# Finding a crystal with a target band gap among crystals that contain zinc

Which of 14 crystals that contain zinc has a band gap of 1.189 eV, within 0.100 eV? The band gap is computed one candidate at a time with LDA in GPAW. All structures had been relaxed with PBEsol before these runs. The table gives the mean atomic mass, known beforehand for all candidates.

\begin{tabular}{lrr}
\hline
candidate & structure & mean atomic mass (u) \\
\hline
HfZnGa & P-62m & 105 \\
ZnO & rock salt & 41 \\
Mg3ZnO4 & Cmmm & 25 \\
ZnCu2SnO4 & P-3m1 & 47 \\
MgZnCd2TeS3 & P1 & 67 \\
MgZnGe2O4 & Pm & 37 \\
BaHfZn2 & P4/mmm & 112 \\
Sr2MgZnF8 & P4/mmm & 35 \\
ZnSe & P6\_3mc & 72 \\
Zn2GeO3 & P6\_3mc & 42 \\
ZnBeTeSe & R3m & 70 \\
ZnGeO2 & Cmc2\_1 & 43 \\
Zn4Si2GeSnO12 & R3 & 35 \\
Mg3ZnO4 & Pm-3m & 25 \\
\hline
\end{tabular}

Going by past results for crystals that contain zinc, those with a higher mean atomic mass mostly show a smaller band gap, and the candidate is chosen accordingly. The first candidate is Sr2MgZnF8, with a band gap of 4.204 eV. Too high. A higher mean atomic mass should help, so HfZnGa (105 u) comes next and yields 0.000 eV. Fell short. Next, ZnSe, whose mean atomic mass is lower at 72 u, gives 1.173 eV. So this one matches 1.189 eV, and the search ends here.